**Finding a crystal with a wanted band gap among crystals of four elements**

Which of 8 crystals of four elements has a band gap of 1.9 eV, within 0.1 eV? To find out, I calculated the band gap of the candidates one at a time with PBEsol0 in PySCF. For the structures themselves, I relied on an earlier relaxation with PBEsol. Below is the mean atomic mass of every candidate, which did not need to be calculated:

| candidate | mean atomic mass (u) |
|---|---|
| Ga3InAsP3 (P3m1) | 61.5 |
| K2AlInTe4 (I-42m) | 91.3 |
| Cd3HgTe2S2 (P3m1) | 107.1 |
| AlGaCdTe4 (I-4) | 102.8 |
| Zn2HgTe2Se (P3m1) | 110.9 |
| ScGaIn2N4 (P3m1) | 50.0 |
| RbGeI2Br (Cm) | 98.4 |
| TlGeI2Br (Cm) | 122.1 |

The search was guided by a trend seen in earlier results for crystals of four elements, namely that a higher mean atomic mass mostly comes with a smaller band gap.

For Cd3HgTe2S2, the first candidate, the result was 0.9 eV. This value is too low. A lower mean atomic mass was called for, so I chose Ga3InAsP3, at 61.5 u, which gave 2.1 eV. The result being too high, the next candidate was RbGeI2Br, which has a higher mean atomic mass (98.4 u). It gave 1.9 eV. The search can stop here, as this crystal matches the target value, 1.9 eV.